**Minimum direct gap of AlAs (wurtzite) as a function of biaxial strain in the (0001) plane**

The biaxial strain in the (0001) plane required for AlAs (wurtzite) to have a minimum direct gap of 1.60 eV, within a tolerance of 0.03 eV, is found through a series of PBE calculations in Elk 10.4.9. Calculations are available only at the settings 0, +1, +2 and +3 %.

The opening run is made at 0 % and gives 1.69 eV. The value from the first run, made at the end of the available range, is too high. The search accordingly moves to the settings that remain on one side, beginning with +1 %, which gives 1.53 eV. No available setting meets the target within the tolerance. The target of 1.60 eV lies between the results for the neighbouring settings 0 % and +1 %, but neither result is close enough. The nearest is +1 %, with 1.53 eV, and a linear interpolation between the two reaches the target at about +0.6 %.